**Adjustment of share of As replaced by Sb for a prescribed mean nearest-neighbour distance of GaIn3As3P (Pmm2)**

At which share of As replaced by Sb does the mean nearest-neighbour distance of GaIn3As3P (Pmm2) reach 2.61 Å, within 0.01 Å? This is determined by calculations with PBEsol in VASP. No settings other than 0, 33.3, 66.7 and 100 % were considered in the calculations.

The first run, at 33.3 %, gives 2.53 Å. As the value is too low and a single run gives no direction, a further run at 100 % is required. It gives 2.61 Å. This value lies within the tolerance, so the search was concluded after two runs.